Determination of the biaxial strain in the (001) plane that yields a prescribed strain normal to the plane in Ge (diamond)

The biaxial strain in the (001) plane at which the strain normal to the plane of Ge (diamond) reaches -0.7 %, within 0.1 %, is sought here by calculations with Tersoff in LAMMPS. The settings considered here are restricted to -1, -0.5, +0.5 and +1 %.

The first run, at -1 %, yields 0.6 %. It is known that a crystal that is stretched in a plane usually gets thinner across it. With the current value too high, the calculation was therefore repeated at +0.5 %, which yielded -0.3 %. A straight line through the last two runs reaches the target at about +1.17 %. The nearest available setting, +1 %, gives -0.6 %. This lies within the tolerance, and the search was concluded after three runs.